Which of 11 crystals of space group P-3m1 has a formation energy of -2.47 eV/atom, within 0.09 eV/atom? We calculate the formation energy one candidate at a time with r2SCAN+rVV10 in VASP 6.6.1. Earlier calculations supply the volume per atom for all candidates. We list them in the table below.

| candidate | volume per atom (Å³) |
|---|---|
| Zr2As2S | 23.3 |
| Sc4GeTe6S | 27.9 |
| TiMoN2 | 9.8 |
| GeBi4Te6S | 32.3 |
| GeAs4Te6S | 26.8 |
| GeSb4Te6S | 30.6 |
| TiWTeSe3 | 22.8 |
| ZrWTeSe3 | 24.4 |
| HfPtSe4 | 23.6 |
| Lu2Ge2O5 | 13.9 |
| Ti3NO2 | 9.7 |

Among crystals of space group P-3m1, a larger volume per atom mostly goes with a higher formation energy, according to earlier results. This guides our choice of candidates.

The search begins with TiWTeSe3 and obtains -0.74 eV/atom. The value lies above the target, so the next candidate has a smaller volume per atom: Ti3NO2 at 9.7 Å³, giving -2.47 eV/atom. The result satisfies the target -2.47 eV/atom, so the search ends here. It takes two runs.